Problem: find the biaxial strain in the (001) plane at which the Fermi velocity of NaInO (P4/mmm) reaches 5.428 ×10⁵ m/s within 0.010 ×10⁵ m/s. The Fermi velocity is calculated with PBE in VASP. Only the settings -1.5, -0.75, 0, +0.75 and +1.5 % can be computed.

Starting at -0.75 %, the result is 5.356 ×10⁵ m/s.

Result below target, direction unknown. Second run at -1.5 %: 5.429 ×10⁵ m/s. With this result the target of 5.428 ×10⁵ m/s is reached within the tolerance, and the search stops.